Sought is a crystal among 16 crystals of space group I4/mmm that contain palladium whose longitudinal speed of sound lies within 0.030 km/s of 5.041 km/s. Calculations use EAM in LAMMPS 22 Jul 2025, one candidate after another.

The volume per atom of each candidate is known from earlier calculations:

```
candidate,volume per atom (Å³)
Au3Pd5,15.55
Fe3Pd2,12.75
Pd3Pt5,14.82
Fe2Ni5Pd,11.70
CoPd8,14.38
Fe2PdPt,12.98
Ni2Pd,12.38
Fe2NiPd5,13.69
FeNi2Pd,12.22
Ni2PdPt,12.76
Fe3Pd4Pt,13.60
Ni3Pd,12.02
CuPd3,14.11
TaPd8,15.15
Fe2PdPt5,13.88
Fe12PdPt3,12.10
```

Earlier results for crystals of space group I4/mmm that contain palladium show that those with a larger volume per atom mostly have a lower longitudinal speed of sound. This guides the choice of the next candidate. The search begins with Ni2Pd, which gives 4.721 km/s. Below the target: a smaller volume per atom is needed, and Fe2Ni5Pd, at 11.70 Å³, gives 5.044 km/s. The search therefore ends here, after two runs, with the crystal that reaches 5.041 km/s.